Aim: find which of 12 films with (010) faces reaches an ionisation energy of 6.228 eV, give or take 0.100 eV. Method r2SCAN, program unnamed, one crystal at a time. For each candidate the mean nearest-neighbour distance is already known from earlier calculations, as follows.

| candidate | crystal structure | film | mean nearest-neighbour distance (Å) |
|---|---|---|---|
| TiGeO4(010) | Cmmm | 16.1 Å | 1.8752 |
| Li3Al2GaO6(010) | C2/m | 12.8 Å | 1.9075 |
| MgGeP2(010) | Pna2_1 | 8.2 Å | 2.3279 |
| Ag2SiSe3(010) | Cmc2_1 | 10.8 Å | 2.3600 |
| AlIn4Sb5(010) | Cm | 4.6 Å | 2.7300 |
| Al2GaInSbAs3(010) | Cm | 10.4 Å | 2.4898 |
| AlGaInP3(010) | Imm2 | 4.0 Å | 2.3222 |
| GaInAsP(010) | Cm | 10.3 Å | 2.4288 |
| PbO2(010) | – | 15 Å, O at the surface | 2.1221 |
| Ag2S3(010) | Fdd2 | 12.3 Å | 2.2294 |
| Mg2SnS3(010) | Immm | 8.2 Å | 2.6227 |
| MgVO3(010) | Cmcm | 10.1 Å | 1.8155 |

Earlier results for films with (010) faces show that those with a larger mean nearest-neighbour distance mostly have a lower ionisation energy. I use this to choose the next candidate. Run 1 is AlGaInP3(010), giving 5.742 eV. Too low. I switch to a smaller mean nearest-neighbour distance, choosing Ag2S3(010) at 2.2294 Å: 5.524 eV. Against the rule of thumb, Ag2S3(010) takes me further from the target. The mean nearest-neighbour distance alone does not decide it, and I go on. Since the value is too low, I pick Li3Al2GaO6(010), whose mean nearest-neighbour distance is smaller at 1.9075 Å. Result: 6.239 eV. That is the one. I stop here.